We look for the biaxial strain in its plane that brings the ionisation energy of BN (single layer) to 5.92 eV, within 0.01 eV, using PBEsol calculations in Quantum ESPRESSO. We can compute the crystal only at -1.5, -0.75, 0, +0.75 and +1.5 %.

At 0 %, the calculation returns 5.89 eV. We are below the target but cannot yet tell which way to move, so the next run uses +1.5 % and returns 5.95 eV. A straight line through the last two runs reaches the target at about +0.75 %. The nearest available setting is +0.75 %, and it gives 5.92 eV. The value falls inside the tolerance around the target, which ends the search after three runs.